Finding the biaxial strain in the (10-10) plane that gives GaInN2 (P3m1) a chosen mean nearest-neighbour distance

We want to know at which biaxial strain in the (10-10) plane the mean nearest-neighbour distance of GaInN2 (P3m1) comes to 2.0245 Å, allowing a deviation of 0.0005 Å. Calculations with PBE in VASP 6.6.1 give the answer. Keep in mind that the settings are fixed in advance. Only 0, +0.5, +1 and +1.5 % can be used.

The first run, at 0 %, gives 2.0174 Å. At this point the value is too low. It is known that stretching a crystal usually moves its atoms apart, so the search moves to +0.5 %. The result there is 2.0208 Å.

If we draw a straight line through the last two results, it meets the target at roughly +1.04 %. We use the closest setting, +1 %, and obtain 2.0243 Å. This is within the tolerance. The search ends at +1 %, with a value of 2.0243 Å.